### Setting the lattice parameter a of PdMoTe4 (P-3m1) through the pressure

Using rev-vdW-DF2 in VASP 6.6.1, I looked for the pressure that brings the lattice parameter a of PdMoTe4 (P-3m1) to 3.809 Å, to within 0.001 Å. I should say that runs are possible at 0, 0.5, 1, 1.5 and 2 GPa and at nothing in between.

The first run was at 0 GPa, with a result of 3.831 Å. The value so far is too high. Since pressure usually shortens the lattice parameters, the next setting belongs on the side that corrects this, so I tried 1 GPa, which gives 3.821 Å. Drawing a straight line through the last two results puts the target at roughly 2.20 GPa. The closest setting I could use was 2 GPa, and it gave 3.808 Å. That meets the target within the tolerance, so there was no need to go further. In all, the search used three runs.